The aim is to find the pressure that gives WMoO6 (P4/mmm) a density of 5.75 g/cm³, to within 0.01 g/cm³. Runs with PBE in CP2K settle the question. Runs are available only at the following settings: 0, 3, 6 and 9 GPa.

The search starts at 0 GPa, which gives 5.60 g/cm³.
Going to 3 GPa is the natural next step, because the value is too low and pressure raises the density. The run at 3 GPa gives 5.68 g/cm³.
The last two runs, joined by a straight line, give an estimate of about 5.6 GPa. The next run therefore goes to 6 GPa, the nearest available setting, giving 5.75 g/cm³.
This result is close enough to the target of 5.75 g/cm³, and the search stops after three runs.

The table below lists all of these runs in the order in which they were made.

```
pressure (GPa)  density (g/cm³)
0                          5.60
3                          5.68
6                          5.75
```